The task is to find a crystal with an ionisation energy of 4.604 eV, within 0.100 eV, among 10 films with (110) faces that contain silicon. The ionisation energy of each candidate is computed separately with PBEsol in GPAW. These calculations start from structures relaxed with PBE.

Values of band gap for the candidates, known from earlier calculations, are given in the table.

```
candidate      crystal structure              film  band gap (eV)
In2Si2O7(110)               C2/m            15.7 Å           2.15
SiSn(110)            zinc blende  10.7 Å, H-capped           0.90
CdSiAs2(110)               I-42d             4.2 Å           1.01
HfSiO4(110)             I4_1/amd            11.7 Å           4.45
Si(110)                  diamond  13.6 Å, H-capped           0.82
SiO2(110)                 C222_1             4.4 Å           5.42
SiS2(110)                  I-42d             6.0 Å           2.23
Y2Si2O7(110)                C2/m            10.8 Å           4.20
LiSi2N3(110)              Cmc2_1            13.8 Å           3.70
SiC(110)             zinc blende  10.9 Å, H-capped           1.69
```

In earlier results for films with (110) faces that contain silicon, crystals with a larger band gap mostly have a higher ionisation energy. This rule, which applies to films with (110) faces that contain silicon, directs the search.

We begin with In2Si2O7(110) and obtain 7.292 eV. The result exceeds the target. We therefore choose Si(110), whose band gap is smaller (0.82 eV), and obtain 4.628 eV. The result meets the target of 4.604 eV, so this is the crystal that was looked for.